**Selecting from crystals of space group Cmmm by net spin moment per atom**

The task: find which of 9 crystals of space group Cmmm reaches a net spin moment per atom of 0.70 μB, within 0.06 μB, calculating one candidate at a time with LDA in GPAW. Before these calculations, all structures had been relaxed with PBE.

Earlier calculations supply the following values of density of states near the Fermi level:

| candidate | DOS within 0.2 eV of the Fermi level (states/eV per atom) |
|---|---|
| Co3Ir | 1.460 |
| ZrHfCr2N4 | 0.375 |
| NbRuO4 | 0.659 |
| Fe3Co | 0.937 |
| FeRu | 1.416 |
| Zr3VN4 | 0.459 |
| Co3Rh | 1.425 |
| TaRuO4 | 0.653 |
| CoRu | 1.796 |

The choice is guided by earlier results for crystals of space group Cmmm: where the density of states near the Fermi level is higher, the net spin moment per atom is mostly larger as well.

The first candidate is FeRu, with a net spin moment per atom of 1.52 μB. This is more than the target, which points toward a lower density of states near the Fermi level. Fe3Co, with 0.937 states/eV per atom, gives 2.23 μB. The result for Fe3Co moved away from the target, against the rule of thumb, so the density of states near the Fermi level is not all that counts. The search goes on. To bring the value down, we choose a lower density of states near the Fermi level. ZrHfCr2N4 has 0.375 states/eV per atom and gives 0.71 μB. Being close enough to 0.70 μB, this crystal ends the search.